I searched for the strain along [100] under uniaxial stress at which the volume per atom of HfWO5 (Pmn2_1) is 14.447 Å³, give or take 0.010 Å³, using PBE in VASP 6.6.1. Only -3.6, -2.4, -1.2 and 0 % are available as settings for these runs.

The run at 0 % came first, with 14.527 Å³.

With the current value too high, and given that stretching a crystal usually gives it more volume, the sensible next step was -2.4 %. It produced 14.382 Å³.

The last two runs, joined by a straight line, point to roughly -1.3 %. I used -1.2 %, the closest available, and it gave 14.451 Å³.

With that, the target of 14.447 Å³ is met within the tolerance, and the search is done.